The question is which biaxial strain in the (001) plane gives Sr2AlPd2 (Fdd2) a density of 5.63 g/cm³, within a tolerance of 0.01 g/cm³. Each step is a calculation with r2SCAN, carried out in VASP 6.6.1. Because runs can only be performed at -1, 0, +1 and +2 %, the question comes down to choosing among these settings.

The search begins at +1 %, where the result is 5.51 g/cm³. It is known that stretching a crystal usually lowers its density. Since the value found so far is too low, the search shifts accordingly to -1 %, where the result is 5.63 g/cm³. With that, the target of 5.63 g/cm³ is met within the tolerance, and two runs turned out to be enough.